The aim is a work function of 4.10 eV for Al3Cu (C2/m), within 0.02 eV, by changing the thickness of a film with (010) faces. Each setting was calculated with PBEsol, using GPAW. One thing to be aware of is that the setting cannot be varied freely. Runs are possible at 4.2, 5.6, 6.9 and 8.3 Å and at no other values.

A first run at 6.9 Å gives 4.23 eV. This is above the target. With only one point it is not clear in which direction to move, so I tried 4.2 Å next, which gives 4.44 eV. Moving this way made things worse. Going back to the other side, at 8.3 Å, gives 4.11 eV. That is close enough to 4.10 eV, so no further runs were needed.